## Screening crystals of space group P3m1 by minimum optical phonon frequency

Looking among 13 crystals of space group P3m1 for a minimum optical phonon frequency of 32.42 cm⁻¹ within 1.00 cm⁻¹. Minimum optical phonon frequency is calculated for one candidate at a time, with LDA in CP2K. Each candidate already has a calculated bulk modulus, listed below.

| candidate | bulk modulus (GPa) |
|---|---|
| Al3SbAs2 | 67 |
| Hg4TeSe3 | 53 |
| AlGa2As3 | 74 |
| In3SbAsP | 57 |
| Al2GaIn3P6 | 79 |
| Zn3HgSe2S2 | 72 |
| AlIn2SbAs2 | 57 |
| Al2InBiAs2 | 54 |
| SiGe2Pb | 62 |
| HgCdTe2 | 45 |
| Bi2SbS3 | 49 |
| ZnSiN2 | 195 |
| Al2InSb3 | 53 |

Among crystals of space group P3m1, a higher bulk modulus has mostly gone with a higher minimum optical phonon frequency in earlier results. The choice follows this.

1. Al2InBiAs2 first: 27.11 cm⁻¹.
2. The value lies below the target, and a candidate with a higher bulk modulus is taken: In3SbAsP (57 GPa), which gives 32.82 cm⁻¹.

It is within tolerance, so this is the crystal sought.